# Which thickness of a film with (10-10) faces gives Ca2PbF6 (P-3m1) the ionisation energy I want

To find the thickness of a film with (10-10) faces at which the ionisation energy of Ca2PbF6 (P-3m1) comes to 6.938 eV, give or take 0.040 eV, I did a series of PBE runs in GPAW 26.7.0. I have 3.5, 7, 10.4 and 13.9 Å to choose from when setting up runs, and nothing in between.

At 10.4 Å the result is 6.781 eV.

The result is too low. I made a second run at 13.9 Å to find the direction, and it gives 6.694 eV.

I reversed direction and ran 7 Å, which gives 6.934 eV.

That is within the tolerance, so the search ends here.